Target: a minimum direct gap of 3.631 eV ± 0.040 eV for ZrHfO4 (I4_1/a). Setting varied: biaxial strain in the (001) plane. Method: PBE in CP2K. Runs are available only at 0, +1.5, +3 and +4.5 %.

Run 1 at 0 %: 4.386 eV. The starting run, at the edge of the range, returned a value above the target. This leaves settings on a single side. The run with +3 % follows and yields 3.824 eV. From the last two runs, a straight line places the target at roughly +4.0 %, so the nearest available setting, +4.5 %, is run next and gives 3.618 eV. The value falls inside the tolerance, and the search ends here.